## Search over strain along [110] under uniaxial stress for a chosen transverse strain of ZrCu (CsCl type)

The task is to find the strain along [110] under uniaxial stress at which ZrCu (CsCl type) has a transverse strain of -0.422 %, to within 0.040 %. I use SevenNet-0 in SevenNet 0.13.0 for the runs. Runs are possible at -1, -0.5, +0.5 and +1 %, and at no settings outside this list.

At -1 %, the first calculation yields 0.458 %. So far the result has been too high. A crystal that is stretched in one direction usually shrinks across it, which is why I chose +0.5 % for the next run. The result was -0.221 %. A linear estimate from the last two runs puts the target near +0.94 %, so I run at +1 %, the closest setting available. It gives -0.433 %. That is within the tolerance, so the search stops here.